We search 11 crystals that contain germanium for a density of states near the Fermi level of 0.35 states/eV per atom, allowing a tolerance of 0.02 states/eV per atom. Each candidate is treated individually with VASP 6.6.1 at the r2SCAN level.

Previously calculated values of the volume per atom are available for all candidates and are reported in the table that follows.

\begin{tabular}{lr}
\hline
candidate & volume per atom (Å³) \\
\hline
CoPd3Ge2 (Amm2) & 14.95 \\
Cd7Ge (P4/mmm) & 21.56 \\
NbGe2 (I4/mmm) & 16.23 \\
In2GeS4 (I-4m2) & 21.62 \\
Ge5Sn (I-4m2) & 24.79 \\
ZrTiSi3Ge (C2) & 15.78 \\
GePb5C4 (Imm2) & 20.97 \\
Ge2PbC (P-6m2) & 21.08 \\
Ti2SiGe (Immm) & 15.24 \\
BaHfGe2Cl (Cc) & 26.53 \\
HfSiGe (F222) & 16.73 \\
\hline
\end{tabular}

The choice of the next candidate is informed by earlier results for crystals that contain germanium, in which the density of states near the Fermi level tends to be lower where the volume per atom is larger.

1. The initial candidate, HfSiGe, returns a density of states near the Fermi level of 0.29 states/eV per atom.
2. The value lies below the target. The next candidate, Ti2SiGe, has a smaller volume per atom of 15.24 Å³ and gives 0.56 states/eV per atom.
3. The linear estimate based on the preceding two results gives a volume per atom of roughly 16.40 Å³. We therefore calculate NbGe2 (16.23 Å³), the closest remaining candidate, and obtain 0.29 states/eV per atom.
4. A straight line through the last two results places the target at a volume per atom of about 16.01 Å³. Among the remaining candidates, ZrTiSi3Ge (15.78 Å³) comes closest and gives 0.34 states/eV per atom.

With this result, the desired crystal has been found after four runs in total.